Among 12 films with (10-10) faces, one with a density of states near the Fermi level within 0.1 states/eV per atom of 0.6 states/eV per atom is sought. Calculations are performed with PBEsol in SIESTA 5.4.2 for a single candidate at a time. Values of the mean nearest-neighbour distance from earlier calculations are listed below for all candidates.

| candidate | crystal structure | film | mean nearest-neighbour distance (Å) |
|---|---|---|---|
| Al2In(10-10) | CdI2 type | 10.6 Å | 2.838 |
| YSc3Pb2(10-10) | – | 9 Å, Y at the surface | 3.011 |
| Re(10-10) | P6_3/mmc | 9.6 Å | 2.663 |
| ZrHf3(10-10) | – | 11 Å, Zr at the surface | 3.090 |
| NiTe2(10-10) | CdI2 type | 16.6 Å | 2.546 |
| Pd(10-10) | hcp | 18.8 Å | 2.703 |
| TiCuSb(10-10) | P6_3/mmc | 7.8 Å | 2.654 |
| NiCu(10-10) | R-3m | 5.7 Å | 2.404 |
| RhPb(10-10) | P6/mmm | 11.4 Å | 2.757 |
| Nb2CN(10-10) | P-3m1 | 10.4 Å | 2.163 |
| Zn3In2(10-10) | – | 11 Å, In at the surface | 2.586 |
| Ti2InN3(10-10) | P-3m1 | 10.6 Å | 1.992 |

Among films with (10-10) faces, a larger mean nearest-neighbour distance has in earlier results mostly gone with a higher density of states near the Fermi level, and the selection is guided accordingly. The search begins with Pd(10-10), which gives 2.3 states/eV per atom. The value is above the target. A smaller mean nearest-neighbour distance is therefore sought, and Ti2InN3(10-10) (1.992 Å) is calculated next, giving 0.3 states/eV per atom. A straight line through the last two results puts the target at a mean nearest-neighbour distance of about 2.099 Å. Of the remaining candidates, Nb2CN(10-10) comes closest, at 2.163 Å, and gives 0.4 states/eV per atom. A linear estimate from the last two results places the target near a mean nearest-neighbour distance of 2.505 Å. The nearest remaining candidate is NiTe2(10-10), with 2.546 Å, which yields 0.6 states/eV per atom. Accordingly, this is the crystal sought, and the search is concluded.